Tuning the strain normal to the plane of Pt4Si3Ge (Pm) by biaxial strain in the (001) plane

Target: strain normal to the plane of Pt4Si3Ge (Pm) equal to -1.568 %, tolerance 0.300 %. Variable: biaxial strain in the (001) plane. Method: r2SCAN. Program: VASP. Runs are available only at the following settings: -3, -1.5, +1.5 and +3 %.

Starting at -3 %, the result is 3.068 %.

Because a crystal that is stretched in a plane usually gets thinner across it, and the value obtained so far is too high, the search moves to -1.5 %. This run gives 1.460 %.

Assuming a linear dependence between the last two runs gives +1.3 %. The closest setting available, +1.5 %, yields -1.377 %.

The tolerance is met. No further runs are made.